We are looking among 12 crystals of space group P4/mmm for one with a density of 3.63 g/cm³, give or take 0.30 g/cm³. Candidates are calculated one by one with PET-OMAD-S in UPET. For reference, the known values of mean atomic mass are:

```
candidate  mean atomic mass (u)
YTi2S4I                    55.0
LiZnH2                     18.6
CsKCl2                     60.7
LuBi2ClO4                  86.5
Ba2SO                      80.7
GeSnS2                     63.9
PtRu                      148.1
Sc2ZnGa                    56.3
CsN3                       43.7
CuAgBr2                    82.8
CsNb2TlO7                  57.7
Au4BN2Cl                  107.8
```

Within crystals of space group P4/mmm, the density is mostly higher when the mean atomic mass is higher, based on earlier results. We lean on that here. We start with GeSnS2. Its density is 4.95 g/cm³. The result is above target, so a lower mean atomic mass is called for. YTi2S4I has 55.0 u and comes out at 3.70 g/cm³. This is the crystal we were looking for, so the search stops after two runs.